We sought the strain along [001] under uniaxial stress at which the density of Mg2Pb (antifluorite) reached 5.156 g/cm³ to within 0.004 g/cm³, using PW91 calculations in SIESTA. Only the settings -3, -1.5, 0, +1.5 and +3 % were accessible to the calculations.

Starting at 0 %, we obtained 5.113 g/cm³.

So far the value had been too low. As stretching a crystal usually lowers its density, the search continued at -3 %, where the result was 5.169 g/cm³.

The results at -3 % and 0 % bracketed the target. A run at -1.5 %, between the two, gave 5.147 g/cm³.

The search ended without a match. -3 % and -1.5 % were adjacent settings whose results bracketed 5.156 g/cm³, yet both fell outside the tolerance. -1.5 % came closest with 5.147 g/cm³. Linear interpolation put the target at roughly -2.1 %.